The question is which of 10 crystals that contain gold has a minimum direct gap of 2.38 eV, within 0.06 eV. We calculate the minimum direct gap one candidate at a time, with HSE03 in VASP. Before these calculations, the structures had been relaxed with a different method, PBEsol. The following table shows the mean atomic mass, which is known for every candidate.

```
candidate	structure	mean atomic mass (u)
TaAu3Te2Se2	Cmm2	148
Cu2AuI3	P3m1	117
Cs2GaAuCl6	Fm-3m	75
ScAuSe2	P3m1	100
K2GaAuCl6	Fm-3m	56
CsAu2Br3	Cmcm	128
Cu2AuCl3	P3m1	72
Rb4KNaAu2O2	P4/mmm	83
Rb2GaAuCl6	Fm-3m	65
KNa4AuSb2	R-3m	71
```

For crystals that contain gold, earlier results suggest that where the mean atomic mass is higher, the minimum direct gap is mostly larger as well. That points us toward the next candidate. For Rb4KNaAu2O2, the first candidate, the minimum direct gap is 1.24 eV. Since the value is too low, we pick a candidate with a higher mean atomic mass. That is CsAu2Br3, at 128 u, which yields 2.42 eV. The calculation for CsAu2Br3 gives 2.42 eV, close enough to 2.38 eV, and we stop after two runs.